### Finding the strain along [0001] under uniaxial stress that gives AlAgS2 (P3m1) a wanted volume per atom

We want the volume per atom of AlAgS2 (P3m1) to be 17.966 Å³, within 0.008 Å³, and vary the strain along [0001] under uniaxial stress to get there. The calculations use PBEsol in VASP. The available settings are -0.75, 0, +0.75 and +1.5 %. Runs at other values are not possible.

A first calculation at 0 % gives 17.859 Å³.

The value so far is too low. Since stretching a crystal usually gives it more volume, the next setting should lie on the side that corrects this, so the next run uses +1.5 %. It gives 17.967 Å³. With this, the target 17.966 Å³ is met within the tolerance. The search is complete.